For Ga3AlN4 (Pm), which pressure brings the lattice parameter a to 4.990 Å? We accept a result within 0.007 Å. Calculations are done with PBEsol, using VASP 6.6.1. The setting is limited to a fixed set. It can take 0, 5, 10, 15 and 20 GPa, and nothing in between.

The search begins at 0 GPa, where the value is 5.141 Å. The value so far is too high. Since pressure usually shortens the lattice parameters, the next setting is 5 GPa. It gives 5.099 Å. From the last two runs, a linear estimate gives about 18.0 GPa. The closest setting we can use is 20 GPa. This gives 4.994 Å. That is close enough to 4.990 Å. We stop here.